The aim is the strain along [010] under uniaxial stress at which TiSnS4 (Imma) has a volume per atom of 22.405 Å³, within 0.010 Å³. Runs with PBE in VASP 6.6.1 are used to find it. Runs are available only at -1, -0.5, 0, +0.5 and +1 %.

The first run, at -1 %, gives 22.345 Å³.

So far the value was too low. The next setting, 0 %, lies on the side indicated by the fact that stretching a crystal usually gives it more volume. Its result was 22.456 Å³.

A straight line through the last two runs reaches the target at about -0.46 %. The nearest available setting, -0.5 %, gives 22.401 Å³.

The value is close enough to the target, so no further run is needed. The search took three runs.

The following table gives every run described above, in order of execution.

```
strain (%)  volume per atom (Å³)
-1                        22.345
0                         22.456
-0.5                      22.401
```